**Finding the biaxial strain in the (10-10) plane that gives Ta6CN2 (P312) the wanted volume per atom**

At which biaxial strain in the (10-10) plane does the volume per atom of Ta6CN2 (P312) reach 13.532 Å³, within 0.030 Å³? We answer this with calculations using PBE in VASP. One practical point before we go on: calculations can be done only at -1.6, -0.8, 0, +0.8 and +1.6 %.

The calculation at -1.6 % comes first and gives 13.341 Å³. The current result is too low. We can use what we know, namely that stretching a crystal usually gives it more volume, to pick 0 % as the next setting. It gives 13.613 Å³.

A straight line through the last two runs reaches the target at about -0.48 %. The nearest setting available is -0.8 %, and it gives 13.474 Å³. Between -0.8 % and 0 % there are no other settings to try, and the target of 13.532 Å³ falls between their results. Neither result is within the tolerance, though. The best we have is -0.8 %, at 13.474 Å³. A straight-line estimate puts the target at about -0.47 %.